## Target minimum direct gap in crystals that contain aluminium: candidate search

Search among 14 crystals that contain aluminium for a minimum direct gap of 1.98 eV, within 0.08 eV. Method: PBE+D3(BJ) in GPAW, one candidate per run.

For each candidate the mean atomic mass is known in advance:

```
candidate,mean atomic mass (u)
Al3As2P (P3m1),43.6
Al2InP3 (P3m1),43.6
Al3SbAs2 (I-4m2),58.8
Al4Te2SeS (Pm),59.3
AlGa2InS4 (P3m1),51.2
MgAlSe2I (P2/m),67.2
Al8Te2Se5S (P3m1),56.1
Al2SbAs (Pmn2_1),62.7
AlPTe2S2 (C2),62.9
AlBBiAs (R3m),80.4
Al3InAs2P2 (P-4m2),50.9
AlP (zinc blende),29.0
AlGa3O6 (Cm),33.2
Al2Se3 (P-3m1),58.2
```

Earlier results for crystals that contain aluminium show that those with a higher mean atomic mass mostly have a smaller minimum direct gap. This guides the choice of candidates.

The first candidate is AlPTe2S2, with a minimum direct gap of 0.45 eV. That is too low. Next comes a crystal with a lower mean atomic mass: AlGa3O6, at 33.2 u. It gives 2.34 eV. Too high. Next is Al2InP3, with the higher mean atomic mass of 43.6 u, giving 1.93 eV. This is the crystal that was sought. The search ends.